The question is at which pressure the maximum zone-centre phonon frequency without LO shift of InBPN (P3m1) reaches 975.69 cm⁻¹, to within 3.00 cm⁻¹. We answer it by calculation with PBEsol in GPAW 26.7.0. The calculations are limited to a fixed set of settings, namely 0, 4, 8 and 12 GPa, and no values in between are available.

The first calculation is done at 0 GPa. It gives 929.61 cm⁻¹. The first run used a setting at one end of the available range, and its value came out too low. Only settings on one side remain, so the next run uses 4 GPa. It gives 953.05 cm⁻¹.

A linear estimate from the last two runs puts the target at roughly 7.9 GPa. The nearest setting is 8 GPa, which gives 975.39 cm⁻¹. This is within the tolerance, and the search is complete after three runs.

For reference, all of these runs are collected here in the order they were carried out.

| pressure (GPa) | max. phonon at Γ, no LO shift (cm⁻¹) |
|---|---|
| 0 | 929.61 |
| 4 | 953.05 |
| 8 | 975.39 |